## Matching a target net spin moment per atom among crystals of four elements

Target: a net spin moment per atom of 1.2 μB, within 0.1 μB. Candidates: 13 crystals of four elements. Method: WC in GPAW 26.7.0, one calculation per candidate. For the record, PBEsol was used to relax the crystal structures before these values were calculated.

The table below shows each candidate's density of states near the Fermi level, as found in earlier calculations.

```
candidate    structure  DOS within 0.2 eV of the Fermi level (states/eV per atom)
ScTi2FeO6           R3                                                      0.371
VMnAsP            P3m1                                                      0.713
Sr2CuWO6         Fm-3m                                                      0.192
TiAlSb2O6         Pmm2                                                      0.196
LaInNi2O6           R3                                                      0.377
CrFeSiGe          P2_1                                                      0.880
Fe5Co2NiPt2     P4/mmm                                                      0.808
Sr2RuSnO6         C2/m                                                      0.491
MnGa2Pt4Re        R-3m                                                      0.796
MnFeNi3Pt3       P-4m2                                                      0.800
MnCu2SnS4        I-42m                                                      0.164
AlGaFe4B4         Cmmm                                                      0.492
FeCo3Ni3Pd       P-4m2                                                      1.118
```

Previous results for crystals of four elements point to a simple pattern. Where the density of states near the Fermi level is higher, the net spin moment per atom is mostly larger as well, and the search follows that.

Candidate one is ScTi2FeO6, and it gives 0.3 μB. Too low, so the next pick has a higher density of states near the Fermi level. That is CrFeSiGe, at 0.880 states/eV per atom, and it comes out at 0.3 μB. That is too low, so a crystal with a higher density of states near the Fermi level is next: FeCo3Ni3Pd, whose density of states near the Fermi level is 1.118 states/eV per atom. It gives 1.2 μB. This crystal fits the target, and the search ends here.